### Finding a crystal with a given volume per atom among crystals that contain copper

Which of 13 crystals that contain copper has a volume per atom of 16.6 Å³, within 0.3 Å³? To answer this, the volume per atom of one candidate after another is calculated with SevenNet-l3i5 in SevenNet.

The mean atomic mass is already known for each candidate and is listed in the following table.

```
candidate           mean atomic mass (u)
Cu2PbO2 (C2/c)                     73.26
AlGaCu2O4 (Imm2)                   35.97
K2CuF4 (C2/m)                      31.10
NiCu4Au3Sn4 (Amm2)                114.89
Ta6CuAu (Pm-3)                    168.28
Al3Cu5 (P-6m2)                     49.83
Cu3Sn4O12 (Im-3)                   45.13
MgCu2O4 (I4_1/a)                   30.77
Zn3CuO4 (Cm)                       40.46
Cu5Au5Sn2 (P2)                    128.33
LiAl4Cu3O8 (C2)                    27.09
Al2CuIr (Cmmm)                     77.43
AlCuGeAs2 (Pmmm)                   62.60
```

Previous work on crystals that contain copper indicates that a higher mean atomic mass usually accompanies a larger volume per atom. This relation helps decide which candidate to try next.

The search starts with NiCu4Au3Sn4. Its calculated volume per atom is 18.0 Å³. The value is above the target. The next candidate therefore has a lower mean atomic mass: Cu2PbO2, at 73.26 u, gives 15.8 Å³. Joining the last two results with a straight line points to a mean atomic mass of about 88.40 u. Among those still untried, Al2CuIr (77.43 u) is nearest, and its result is 16.4 Å³. The result falls within the tolerance, so this crystal is the one sought, found after three runs.